Finding the pressure that gives HfTaC2 (P4/mmm) a chosen lattice parameter c

The question here is at which pressure the lattice parameter c of HfTaC2 (P4/mmm) reaches 4.446 Å, to within 0.005 Å. We answer it with PBE calculations in VASP. The calculations can only be run at the following settings: 0, 5, 10, 15 and 20 GPa.

To start, we try 0 GPa, which gives 4.539 Å. The result so far is too high. Since pressure usually shortens the lattice parameters, the next setting should lie on the side that corrects this, so we ran 5 GPa, which gave 4.514 Å. From a linear estimate based on the last two runs, about 18.6 GPa should reach the target. The closest setting available is 20 GPa, giving 4.448 Å. The value is within the tolerance, which completes the search after three runs.